At which strain along a shortest lattice vector under uniaxial stress does the film height of BiSbTe3 (single layer) come to 7.376 Å, within 0.005 Å? This is found out here by a series of calculations with PET-OMat-S, carried out in UPET 0.3.1. Calculations can be run only at the following settings: 0, +1, +2 and +4 %.

The first run is made at +4 %, and a value of 7.292 Å is obtained. The search was started at an extreme setting, and the result came out too low. Only one direction is left open. With +1 %, the next run yields 7.373 Å. The target is therefore met within the tolerance, and the search ends here after two runs.